The aim is to find the pressure that brings the change in volume per atom of Zr3TiO8 (P-4m2) to -4.86 %, to within 0.20 %. Each run is a calculation with PET-OMAD-S in UPET. Calculations are available only at 2.5, 5, 7.5 and 10 GPa.

The first run, at 7.5 GPa, gives -3.71 %.

That is too high. To find out which way the value moves, a second run is made at 10 GPa, and it gives -4.76 %. Since the value is now within the tolerance, no further runs are needed. The search took two runs in all.